Aim: to find the share of As replaced by P at which the volume per atom of AlAs (zinc blende) reaches 21.8 Å³, within 0.1 Å³. Method: PBEsol calculations in Quantum ESPRESSO. Only the settings 0, 25, 50, 75 and 100 % are available for the calculations.

Starting at 25 %, the calculation yields 22.2 Å³. The value exceeds the target, and one run does not show which way to go, so 75 % is tried next. It gives 21.0 Å³.

On a linear estimate the target lies at about 42 %. Of the settings available, 50 % is nearest. It gives 21.6 Å³. At this point the search stops without success. The results for the adjacent settings 25 % and 50 % lie on either side of the target of 21.8 Å³, but neither is within the tolerance. Setting 50 % is the closer, with 21.6 Å³. Drawing a straight line between the two results gives about 42 % for the target.

All calculations performed are summarised in the following table, in chronological order.

| share replaced (%) | volume per atom (Å³) |
|---|---|
| 25 | 22.2 |
| 75 | 21.0 |
| 50 | 21.6 |